Picking a crystal from single layers by its ionisation energy

The question is which of 9 single layers has an ionisation energy of 8.30 eV, within 0.10 eV. I calculated candidates one at a time using rev-vdW-DF2 in VASP.

The table below gives the band gap of each candidate, taken from earlier calculations.

| candidate | band gap (eV) |
|---|---|
| B3P2N | 0.919 |
| BiClO | 2.752 |
| Pt3Se4S2 | 1.278 |
| In2SeS | 1.621 |
| Hf2TiSe3S3 | 0.177 |
| SnSO4 | 4.384 |
| BiSb5Te9 | 0.724 |
| ZrSn2Se6 | 0.220 |
| BN | 4.293 |

I chose the next candidate using a trend from earlier results for single layers: where the band gap is larger, the ionisation energy is mostly higher as well. The search starts at Hf2TiSe3S3, whose ionisation energy is 5.76 eV. That is too low, so next is a crystal with a larger band gap: BN, with 4.293 eV. It gives 5.97 eV. Too low. I moved to SnSO4, whose band gap is larger at 4.384 eV, and got 8.36 eV. That is close enough to 8.30 eV, so the search ends with this crystal.